Which of 12 crystals of three elements has a phonon-limited resistivity at 300 K of 25.92 μΩ cm, within 2.00 μΩ cm? To answer this, the phonon-limited resistivity at 300 K of one candidate after another is calculated with PBEsol in the unnamed plane-wave code. Previous calculations supply the Drude plasma energy of all candidates, as shown in the table below.

\begin{tabular}{lrr}
\hline
candidate & structure & Drude plasma energy (eV) \\
\hline
VW2N3 & R32 & 6.32 \\
VMoC2 & P-3m1 & 5.05 \\
Cu4AgSn & F-43m & 6.71 \\
Zr2HfN3 & P-3m1 & 8.20 \\
CaNi2P2 & I4/mmm & 4.68 \\
Zr2VC3 & P-3m1 & 3.71 \\
Zr2PC & P-3m1 & 3.70 \\
TaAl2Rh & P4/mmm & 5.26 \\
HfTaSi & Ima2 & 3.99 \\
AlGaCo2 & P4/mmm & 4.06 \\
MgZr2Ti & P4/mmm & 3.74 \\
ZrHfC & R3m & 3.96 \\
\hline
\end{tabular}

Earlier results for crystals of three elements show that those with a higher Drude plasma energy mostly have a lower phonon-limited resistivity at 300 K. This trend guides the choice of the next candidate.

The first calculation, for AlGaCo2, yields a phonon-limited resistivity at 300 K of 5.55 μΩ cm. Since the last result is too low, Zr2PC is chosen next for its lower Drude plasma energy of 3.70 eV. The calculation gives 87.08 μΩ cm. A straight line through the last two results puts the target at a Drude plasma energy of about 3.97 eV. Of the candidates left, ZrHfC (3.96 eV) comes nearest, and it gave 22.32 μΩ cm. The result lies below the target, so the next choice is MgZr2Ti, with a lower Drude plasma energy of 3.74 eV. This gives 40.57 μΩ cm. No untried candidate has a Drude plasma energy between 3.74 eV and 3.96 eV, which is the range that the results and the search rule point to. The nearest value found was 22.32 μΩ cm, for ZrHfC. For this reason the search is closed without a match.